We have 14 crystals that contain selenium. We want one with a volume per atom of 14.76 Å³, give or take 0.60 Å³. Each candidate is calculated in turn, using PET-OMat-S in UPET.

We already know the mean atomic mass for every candidate. Here it is:

| candidate | structure | mean atomic mass (u) |
|---|---|---|
| KNi2Se2 | I4/mmm | 62.9 |
| Hf2Pt2SeS7 | Cm | 87.5 |
| Sr4SeS3 | Pm-3m | 65.7 |
| FeSeS | P2_12_12 | 55.6 |
| MgCdSe2 | Pmn2_1 | 73.7 |
| ZnHg5Se5S | Pm | 124.6 |
| Zr2InSe3 | P-3m1 | 89.0 |
| KTiSe2 | R3m | 61.2 |
| ZnCd3PbTe4Se | C222 | 119.9 |
| Mg7HgTe2Se6 | Amm2 | 68.7 |
| Cs2Se3 | Cmc2_1 | 100.5 |
| Be3Pb3Se4S2 | P4mm | 85.7 |
| Cd3HgTeSeS2 | Amm2 | 101.1 |
| ZnCdSe2 | P6_3mc | 83.9 |

Among crystals that contain selenium, a higher mean atomic mass mostly goes with a larger volume per atom. This guides our choice.

Our first calculation is for ZnCd3PbTe4Se. It gives 35.84 Å³. Too high, so the next pick has a lower mean atomic mass. That is FeSeS, at 55.6 u, and it comes out at 15.16 Å³. This crystal is the one we were looking for.